### Search among crystals of space group R3 for a specified band gap

Which of 14 crystals of space group R3 has a band gap of 1.188 eV within 0.200 eV? To answer this, candidates were calculated one after another using HSEsol as implemented in VASP. All calculations used structures that had been relaxed beforehand with PBEsol. The mean atomic mass of each candidate is already known and is listed below.

```
candidate   mean atomic mass (u)
Ni3SeO6                    35.10
ScAlO3                     23.99
LuYSc2O6                   44.98
ScIn3O6                    48.54
Sc2GaInSe6                 74.83
NaTi2BiO6                  42.37
ZrCdAu6Se6                132.81
TaCr2AlSe6                 78.58
ZnPbBi2O6                  78.65
ZnSnBi2O6                  69.80
TiZnBi2O6                  62.72
ZnGeBi2O6                  65.20
AlInO3                     37.96
ScAlGa2O6                  30.74
```

Earlier results for crystals of space group R3 show that those with a higher mean atomic mass mostly have a smaller band gap, and this trend was used to guide the choice of candidates.

The first candidate is ZnSnBi2O6, for which the band gap comes out at 4.214 eV. Since the result is too high, a candidate with a higher mean atomic mass was selected, namely ZrCdAu6Se6 (132.81 u), which gives 1.119 eV. Its value matches the target of 1.188 eV within the tolerance, so this is the crystal being looked for.